The question addressed here is at which biaxial strain in the (0001) plane the strain normal to the plane of TaNb2Co8Mo (R3m) reaches 1.0 %, within 0.2 %. It is answered by PBEsol calculations in VASP. Calculations can be carried out only at -2, -1, +1 and +2 %.

Starting at +1 %, the calculation returns -0.7 %. The current value is too low. It is known that a crystal that is stretched in a plane usually gets thinner across it. The search therefore moves to -2 %, which yields 1.5 %. From a linear estimate based on the last two runs, the target lies at about -1.3 %. The next run is therefore made at -1 %, the nearest available setting, and gives 0.7 %. The available settings do not include one that reaches 1.0 % within the tolerance. The results for the neighbouring settings -2 % and -1 % lie on either side of it, with -1 % the closer at 0.7 %. Linear interpolation between these results gives about -1.4 %.

The following table collects all runs described above, in chronological order.

| strain (%) | normal strain (%) |
|---|---|
| 1 | -0.7 |
| -2 | 1.5 |
| -1 | 0.7 |